# A crystal with a set band gap, sought among crystals of space group P2/m

Which of 10 crystals of space group P2/m has a band gap of 1.3 eV, to within 0.1 eV? To answer this, the band gap is calculated for one candidate at a time, with WC in FLEUR MaX-R8.1. The calculations use structures that had previously been relaxed with LDA. The mean atomic mass of each candidate is known already. The values are these:

| candidate | mean atomic mass (u) |
|---|---|
| CoPtMo2Si8 | 56 |
| YScGa2N4 | 41 |
| Zn2Co4AgAu | 84 |
| CoPtRu2Si8 | 57 |
| YScIn2N4 | 52 |
| ScCdS2Cl | 51 |
| AlCdS2Cl | 48 |
| InCdS2Cl | 65 |
| CoPtRuMoSi8 | 56 |
| YScGaInN4 | 47 |

Within crystals of space group P2/m, earlier calculations suggest that a higher mean atomic mass usually comes with a smaller band gap. That tendency guides which candidate is tried next. First, CoPtMo2Si8 is calculated, giving 0.0 eV. Since the value falls short of the target, the next candidate should have a lower mean atomic mass. This is YScGa2N4, at 41 u, which yields 1.3 eV. Since this agrees with 1.3 eV, the crystal sought has been found, after two runs.